### ReAsF (P-6m2): determination of the pressure that yields a specified lattice parameter c

For ReAsF (P-6m2), the pressure was sought at which the lattice parameter c equals 12.65 Å to within 0.01 Å, using VASP 6.6.1 with PBE+D3(BJ). Runs can be carried out at 0, 0.5, 1 and 1.5 GPa and at no other settings.

The first setting tested was 0 GPa, giving 12.69 Å. It is known that pressure usually shortens the lattice parameters. Because the current value is too high, 1 GPa was chosen next, and it yielded 12.61 Å. A straight line through the last two runs reaches the target at about 0.50 GPa. The nearest available setting, 0.5 GPa, gave 12.65 Å. This is within the tolerance of the target, and the search was ended after three runs.